At what pressure does CaSnO3 (R3m) attain a volume per atom of 12.335 Å³, to within 0.050 Å³? Calculations with LDA in VASP are used to answer this. Within this study, a crystal can be evaluated at 0, 4, 8 and 16 GPa only.

The initial setting is 0 GPa. This gives 12.924 Å³. So far the value is too high. It is known that pressure lowers the volume per atom. The search therefore moves to 8 GPa, and the result is 12.315 Å³. This agrees with the target of 12.335 Å³ within the tolerance, and the search ends after two runs. Interpolated between the runs, the setting that gives exactly 12.335 Å³ lies near 7.74 GPa.